# Finding the pressure that gives MgCu2 (cubic Laves) the wanted mean nearest-neighbour distance

Using PBEsol in the unnamed code, we search for the pressure that gives MgCu2 (cubic Laves) a mean nearest-neighbour distance of 2.5146 Å, within 0.0040 Å. The settings available for the runs were 0, 3, 6, 9 and 12 GPa, and no others.

The first run, at 0 GPa, gives 2.5934 Å. The value so far is too high. Since pressure usually brings the atoms closer together, the next setting should lie on the side that corrects this, so we try 3 GPa, which gives 2.5704 Å. Going by a straight line through the last two runs, the target lies at about 10.3 GPa. So the next run is at 9 GPa, the nearest possible setting, which gives 2.5316 Å. Drawing a straight line through the last two results, we expect the target at about 11.6 GPa. The nearest setting we can use is 12 GPa. It gives 2.5149 Å. With this result inside the tolerance, we can stop the search.